**A crystal of the required maximum atomic spin moment among crystals that contain sulfur**

We searched among 12 crystals that contain sulfur for one with a maximum atomic spin moment of 1.02 μB, within 0.10 μB, calculating the maximum atomic spin moment of one candidate at a time with PBEsol in GPAW. From earlier calculations, the volume per atom was available for all candidates, as shown here.

```
candidate,structure,volume per atom (Å³)
BaCrTeS,Pmm2,27.776
MnS2,Pa-3,13.472
NbV2MoS6,R3,16.061
KVS2,R3m,19.887
MnCu2PbS4,I-42m,20.148
Na2MnGeS4,I-42m,19.712
MnS,Cmc2_1,19.380
Ti2FeSeS2,C2,14.788
V2HgS4,spinel,19.195
AlMo4S8,F-43m,17.346
CrAgS2,P-3m1,16.462
KMnCu3S4,P-43m,20.401
```

Among crystals that contain sulfur, earlier results showed that the maximum atomic spin moment was mostly larger where the volume per atom was larger. The search followed this trend. The first candidate was MnCu2PbS4, whose maximum atomic spin moment came out as 3.06 μB. Since the last result was too high, a candidate with a smaller volume per atom was taken. For Ti2FeSeS2 (14.788 Å³), 2.38 μB was obtained. Being too high, the result led to the choice of MnS2, a crystal with a smaller volume per atom of 13.472 Å³, which yielded 1.07 μB. This crystal met the target within the tolerance, and the search ended after three runs.